# Search over thickness of a hydrogen-capped film with (11-20) faces for a target electron affinity in SiGe3 (R3m)

The task is to find the thickness of a hydrogen-capped film with (11-20) faces at which the electron affinity of SiGe3 (R3m) reaches 3.16 eV, within 0.02 eV, using PBEsol+D3(BJ)-ATM calculations in the unnamed plane-wave code. Only the settings 5.9, 7.9, 9.8 and 11.8 Å were available for the runs.

The first run, at 11.8 Å, gives 3.48 eV.

Starting at the edge of the range produced a result that was too high. The search therefore continues on the one remaining side with 9.8 Å, for which the calculation gives 3.42 eV.

The direction was right, the distance not. At 7.9 Å, further on, the result is 3.30 eV.

Moving in the right direction but falling short, the search continues at 5.9 Å, which gives 3.15 eV.

This is within the tolerance, and the search ends after four runs.